Task: find the share of Al replaced by Ga that gives Sc4Al3InN8 (P2/m) a volume per atom of 10.500 Å³, within 0.020 Å³. The answer comes from PET-OMAD-S calculations done in UPET. A run can be set up at 0, 33.3, 66.7 and 100 %, but not at any other setting.

At 66.7 %, the first value is 10.685 Å³.

This is above the target, and one run cannot tell which way to move. A second run at 33.3 % gives 10.495 Å³.

That lies within the tolerance around the target of 10.500 Å³. The search stops here.

An interpolation between the runs puts exactly 10.500 Å³ at about 34.2 %.